### Which of the crystals of space group Cmme has the formation energy we are after?

We have 12 crystals of space group Cmme and want the one with a formation energy of -0.436 eV/atom, allowing 0.020 eV/atom. The formation energy is calculated with r2SCAN in GPAW 26.7.0 for one candidate at a time. Earlier calculations give the volume per atom of each candidate, listed in the table below.

```json
[
  {"candidate": "NbMoSi4", "volume per atom (Å³)": 14.04},
  {"candidate": "WMoSi4", "volume per atom (Å³)": 13.46},
  {"candidate": "ZrMoSi4", "volume per atom (Å³)": 15.01},
  {"candidate": "AgMo", "volume per atom (Å³)": 16.54},
  {"candidate": "HfMoSi4", "volume per atom (Å³)": 14.78},
  {"candidate": "WMo", "volume per atom (Å³)": 15.83},
  {"candidate": "Zn3AsP", "volume per atom (Å³)": 18.93},
  {"candidate": "TaW", "volume per atom (Å³)": 16.93},
  {"candidate": "TiMo", "volume per atom (Å³)": 16.25},
  {"candidate": "NbMo", "volume per atom (Å³)": 16.75},
  {"candidate": "Hf4CN2", "volume per atom (Å³)": 13.61},
  {"candidate": "NbW", "volume per atom (Å³)": 16.85}
]
```

For crystals of space group Cmme, a larger volume per atom mostly goes with a higher formation energy, according to earlier results. This helps us decide which candidate to try.

Starting with TaW, we get a formation energy of -0.039 eV/atom. We need a lower result, which points to a smaller volume per atom. ZrMoSi4, with 15.01 Å³, gives -0.347 eV/atom. A straight line through the last two results puts the target at a volume per atom of about 14.46 Å³. Of the remaining candidates, HfMoSi4 (14.78 Å³) comes nearest, and it gives -0.333 eV/atom. The result for HfMoSi4 is further off, although the rule of thumb said otherwise. This shows that the volume per atom does not tell the whole story. We go on. Since we are above the target, we move to a smaller volume per atom and try Hf4CN2, with a volume per atom of 13.61 Å³. This gives -1.403 eV/atom. Fitting a straight line through the last two results, the target lies near a volume per atom of 14.67 Å³. So we try NbMoSi4, with a volume per atom of 14.04 Å³, and obtain -0.432 eV/atom. This lies within the tolerance of the target, so we have found our crystal.